## Finding the share of C replaced by Si that gives C (diamond) a target mean nearest-neighbour distance

This page tracks a search for the share of C replaced by Si that brings the mean nearest-neighbour distance of C (diamond) to 1.5517 Å within 0.0400 Å, with each run done in Quantum ESPRESSO at the PBE level. Runs are only possible at the following settings: 0, 37.5, 50, 87.5 and 100 %.

At 50 %, the first calculation yields 1.8963 Å.

The value is too high, and one run cannot show which direction helps, so we add a run at 100 %, giving 2.3681 Å.

A straight line through the last two runs reaches the target at about 13 %. The nearest available setting is 0 %, and it gives 1.5465 Å.

This meets the tolerance, and the search is finished.

Below, each run mentioned in the text appears once, in the same order as it was made.

| share replaced (%) | mean nearest-neighbour distance (Å) |
|---|---|
| 50 | 1.8963 |
| 100 | 2.3681 |
| 0 | 1.5465 |